Screening crystals that contain lead for a target band gap

Suppose a band gap of 2.51 eV is required, within 0.07 eV. Which of 12 crystals that contain lead provides it? We calculate candidates one at a time, using GPAW with HSE06@PBE. The crystal structures used here had previously been relaxed with PBE.

Already available for each candidate is its mean atomic mass, as listed here.

```json
[
  {"candidate": "CdPbSeS (Cm)", "mean atomic mass (u)": 107.66},
  {"candidate": "MgMoPb2O6 (Fm-3m)", "mean atomic mass (u)": 63.06},
  {"candidate": "PbSb2O6 (P-31m)", "mean atomic mass (u)": 60.75},
  {"candidate": "HfSn2Pb3O9 (P4/mmm)", "mean atomic mass (u)": 78.77},
  {"candidate": "TaPb2BiO6 (I4/m)", "mean atomic mass (u)": 90.03},
  {"candidate": "Hf2SiPbO8 (I-4m2)", "mean atomic mass (u)": 60.02},
  {"candidate": "Mg3PbTe2Se2 (Pm)", "mean atomic mass (u)": 86.66},
  {"candidate": "La2PbS4 (I-42d)", "mean atomic mass (u)": 87.61},
  {"candidate": "WPbO5 (Pc)", "mean atomic mass (u)": 67.29},
  {"candidate": "Hf2SiPbO8 (P2)", "mean atomic mass (u)": 60.02},
  {"candidate": "SrPb2Cl6 (I4/mmm)", "mean atomic mass (u)": 79.41},
  {"candidate": "CsPbI2Cl (P4/mmm)", "mean atomic mass (u)": 125.87}
]
```

Here we rely on earlier results for crystals that contain lead, in which a higher mean atomic mass mostly goes together with a smaller band gap.

1. The first candidate is CdPbSeS, whose band gap comes out as 1.87 eV.
2. To bring the value up, the next candidate has a lower mean atomic mass: La2PbS4 (87.61 u). It returns 3.34 eV.
3. Too high, then. Next is TaPb2BiO6, whose mean atomic mass of 90.03 u is higher, and it yields 2.39 eV.

In this exercise the search finds no crystal. The results so far, read with the guiding rule, narrow the mean atomic mass of the wanted crystal to the range from 87.61 u to 90.03 u. No untried candidate has a value in that range. The best result, 2.39 eV, belongs to TaPb2BiO6.